Selecting a candidate by band gap from crystals that contain gallium

Target: a band gap of 4.0 eV, within 0.1 eV, among 8 crystals that contain gallium. Each candidate is calculated in turn with r2SCAN in VASP. Known values of the formation energy, from earlier calculations, are as follows.

| candidate | structure | formation energy (eV/atom) |
|---|---|---|
| ScAl2Ga2InN6 | Cm | -1.048 |
| Ga3InSb3As | Amm2 | -0.215 |
| Ga4Co6Ge3Sn | C2 | -0.067 |
| Ga4CdAs4S | R3m | -0.518 |
| YScGa6N8 | C2/m | -0.587 |
| NbGaO4 | C2/m | -2.614 |
| Ga2In3As5 | Imm2 | -0.401 |
| GaInSbAs | Ima2 | -0.279 |

Among crystals that contain gallium, a higher formation energy has mostly gone with a smaller band gap in earlier results, and the search uses this as a guide.

Run 1: Ga3InSb3As, with 0.0 eV. The value is below target. A lower formation energy should help, so ScAl2Ga2InN6 (formation energy -1.048 eV/atom) was run next and gives 2.4 eV. With the result too low, the search moves to NbGaO4, whose formation energy is -2.614 eV/atom, a lower value. It yields 4.0 eV. Target of 4.0 eV met. This crystal is the one the search was after.